We want to find the strain along [0001] under uniaxial stress at which AlGa2InO6 (R3) has a band gap of 2.365 eV, within 0.008 eV. The runs are done with PBE in ABINIT 10.8.3. Keep in mind that calculations are available only at -2, -1, 0, +1 and +2 %, so the answer has to be one of these settings.

The calculation at 0 % comes out at 2.465 eV. Since the result lies above the target and a single run shows no trend, we add a run at -1 %. It gives 2.497 eV. Drawing a straight line through the last two results, we expect the target at about +3.1 %. The nearest setting we can use is +2 %, and it gives 2.367 eV. That is close enough to the target of 2.365 eV, and the search ends after three runs.